### A crystal with a chosen basal-plane lattice thermal conductivity at 300 K among crystals that contain phosphorus

Target: a basal-plane lattice thermal conductivity at 300 K of 22 W/(m K), within 2 W/(m K). The candidates are 10 crystals that contain phosphorus. Their basal-plane lattice thermal conductivity at 300 K is calculated one by one with PET-MAD-S 1.6 in UPET. For all candidates, the mean atomic mass is known in advance. The values follow.

| candidate | structure | mean atomic mass (u) |
|---|---|---|
| Al5Sb3P2 | R3m | 56 |
| In7Sb2As4P | R3m | 98 |
| GaSiP | R3m | 43 |
| InSiP | R3m | 58 |
| AlSiP | R3m | 29 |
| AlIn3As2P2 | R3m | 73 |
| Al2BAsP2 | P3m1 | 34 |
| Ga7Sb2As4P | R3m | 76 |
| In6SbAs3P2 | P3m1 | 91 |
| Al2GaAs2P | I-4m2 | 51 |

Earlier results cover crystals that contain phosphorus. In them, a lower basal-plane lattice thermal conductivity at 300 K usually accompanies a higher mean atomic mass. That trend guides which candidate comes next.

1. First candidate: Al2GaAs2P. The calculation gives 40 W/(m K).
2. This lies above the target. The search moves to a higher mean atomic mass. The candidate is AlIn3As2P2 (73 u), and it gives 25 W/(m K).
3. A linear estimate from the last two results points to a mean atomic mass near 77 u. The closest candidate left is Ga7Sb2As4P, with 76 u. Its result is 22 W/(m K).

The match is found. The search ends here, after three runs.